For Hg4Se3S (P3m1), the biaxial strain in the (0001) plane is varied until the density equals 7.499 g/cm³ within 0.020 g/cm³. Each run uses r2SCAN in VASP. Runs are possible only at the following settings: -2.4, -1.2, 0, +1.2 and +2.4 %.

The search starts at 0 %, which gives 7.714 g/cm³.
+1.2 % is chosen next because the value so far is too high and stretching a crystal usually lowers its density. It gives 7.612 g/cm³.
A straight line through the last two runs reaches the target at about +2.5 %. The nearest available setting is +2.4 %, which gives 7.512 g/cm³.
With this result inside the tolerance of the target, the search is complete.